Using r2SCAN+rVV10 in the unnamed code, we calculate the minimum direct gap of 9 crystals of space group Pnma that contain selenium one after another until one reaches 1.535 eV within 0.060 eV. The table below lists the mean nearest-neighbour distance of each candidate from earlier calculations.

```
candidate  mean nearest-neighbour distance (Å)
SnSeO4                                   1.744
Sb2Se3                                   2.645
GeSe                                     2.556
Se2C                                     1.693
As2Se3                                   2.426
Ga2Se3                                   2.397
SnSe                                     2.755
In2Se3                                   2.593
Sc2Se3                                   2.743
```

For crystals of space group Pnma that contain selenium, earlier results link a larger mean nearest-neighbour distance to a smaller minimum direct gap in most cases, which directs the search.

1. Starting with GeSe, we find a minimum direct gap of 1.021 eV.
2. Since the result is too low, the next candidate has a smaller mean nearest-neighbour distance. For As2Se3 (2.426 Å), we obtain 0.958 eV.
3. The calculation for As2Se3 runs against the rule of thumb and moves away from the target, so factors besides mean nearest-neighbour distance play a role. We continue. Since the result is too low, the next candidate has a smaller mean nearest-neighbour distance. For Ga2Se3 (2.397 Å), we obtain 1.563 eV.

This crystal is the one sought, and the search ends.